We look for the biaxial strain in the (10-10) plane at which Li2Cr3TeO8 (R-3m) has a density of 4.589 g/cm³. A difference of 0.007 g/cm³ is allowed. The runs use PBEsol in VASP 6.6.1. Only a fixed set of settings can be used. These are 0, +0.75, +1.5 and +2.25 %.

The first run, at +0.75 %, gives 4.638 g/cm³. The last run gives a value that is too high. The next setting follows from the fact that stretching a crystal usually lowers its density. It is +1.5 %, and it gives 4.593 g/cm³. The result lies within the tolerance of the target value. We stop.